Ga2PN (R3m): pressure for a specified mean nearest-neighbour distance

Task: find the pressure at which the mean nearest-neighbour distance of Ga2PN (R3m) reaches 2.0401 Å, within 0.0030 Å. Calculations with PET-MAD-S 1.6 in UPET answer this. The available settings are limited to 0, 3, 6, 9 and 12 GPa. No other values can be run.

Run 1 is at 0 GPa: 2.0662 Å. The value is too high. Since pressure usually brings the atoms closer together, the next run uses 6 GPa, which gives 2.0385 Å.

The result lies within the tolerance, and no further runs are needed. Exactly 2.0401 Å corresponds to roughly 5.65 GPa, by interpolation between the runs.